The question is which of 16 crystals of three elements has a band gap of 1.70 eV, within 0.10 eV. I calculate the band gap with PBE+D3(BJ) in SIESTA 5.4.2, one candidate at a time. The crystal structures were relaxed beforehand with PBE.

The table below gives the known mean atomic mass of each candidate.

```
candidate         mean atomic mass (u)
Si3Ge3N8 (R-3m)                  29.59
Ga5Sb2As3 (Cm)                   81.69
ZnCd2Te3 (I-4m2)                112.17
Ga4InSb5 (R3m)                  100.25
Sb4Te5Se (Cm)                   120.40
InAlN2 (Pmn2_1)                  42.45
MgZnO2 (R-3m)                    30.42
Ga3InO6 (Cm)                     42.00
MgZn6Se7 (R3m)                   69.24
SiGe5N8 (R-3m)                   35.95
Zn3CdS4 (P3m1)                   54.60
MgZn3O4 (Amm2)                   35.56
AlGa7N8 (P3m1)                   39.19
SiGeO4 (C2)                      27.45
ZnSiN2 (Pna2_1)                  30.37
Si5GeN8 (R-3m)                   23.22
```

Earlier results for crystals of three elements show that those with a higher mean atomic mass mostly have a smaller band gap. This relation guides the choice among the candidates.

For MgZn6Se7, the first candidate, I get 1.42 eV. Since the result is below the target, I picked a crystal with a lower mean atomic mass: Zn3CdS4, at 54.60 u. It gives 1.69 eV. That matches the target of 1.70 eV, and the search ends after two runs.